### Finding a crystal with a chosen minimum direct gap among crystals of space group R-3

A minimum direct gap of 2.92 eV, to within 0.10 eV, is sought among 15 crystals of space group R-3. Each candidate in turn is calculated with PBE in VASP. The table below gives the formation energy of each candidate, taken from earlier calculations.

| candidate | formation energy (eV/atom) |
|---|---|
| La2TiRuO6 | -2.780 |
| ZrHgB2O6 | -2.285 |
| Li2NbAsO6 | -2.027 |
| NbCu2SbO6 | -1.448 |
| La4Hf3O12 | -3.543 |
| SiSn3O8 | -1.701 |
| LuGaO3 | -2.692 |
| Na2MgSi2O6 | -2.328 |
| ZrMoH2O6 | -1.786 |
| Ba2TaPS6 | -1.093 |
| Tl6TeO6 | -0.788 |
| Al3InO6 | -2.576 |
| HfMnO3 | -2.640 |
| La3ScO6 | -3.483 |
| La2WO6 | -2.928 |

For crystals of space group R-3, previous results indicate that the formation energy and the minimum direct gap tend to move in opposite directions, a higher formation energy mostly accompanying a smaller minimum direct gap. The next candidate is chosen with this in mind.

The first candidate is ZrMoH2O6, with a minimum direct gap of 1.91 eV.

The value is too low. A crystal with a lower formation energy is taken next, ZrHgB2O6 (-2.285 eV/atom), and gives 2.98 eV.

The crystal sought has therefore been found, after two runs.